Finding the strain along [0001] under uniaxial stress at which InP (wurtzite) reaches a chosen minimum direct gap

Using GPAW with HSE06@PBE, several runs were made to find the strain along [0001] under uniaxial stress at which InP (wurtzite) has a minimum direct gap of 1.261 eV, allowing a difference of 0.020 eV. For the relaxation of the crystal structures, r2SCAN was used, a different method from the one behind these values. No settings other than -1, 0, +1 and +2 % can be used in the calculations.

Starting at 0 %, the calculated value is 1.299 eV. Because the result is too high and the direction is not yet known, a second run is made at +1 %. This gives 1.217 eV. In the end, no setting meets the tolerance. The target of 1.261 eV is bracketed by the neighbouring settings 0 % and +1 %, of which 0 % is closer, giving 1.299 eV. If the result changes linearly between them, the target would be reached at about +0.5 %.